Search for the share of Au replaced by Cd that brings the lattice parameter a of YAuSn (P6_3mc) to 4.7222 Å, within 0.0030 Å. The values are calculated with r2SCAN in VASP. Only the following settings are available: 0, 8.33, 16.67 and 25 %.

The search begins at 0 %, with a result of 4.6703 Å. The first run used a setting at one end of the range. Its result was too low. Only settings on one side remain. The next run uses 16.67 % and gives 4.7122 Å. The value moved toward the target but did not reach it. A run further on, at 25 %, gives 4.7243 Å. This lies within the tolerance. The search ends. Exactly 4.7222 Å lies at roughly 23.55 %, by interpolation between the runs.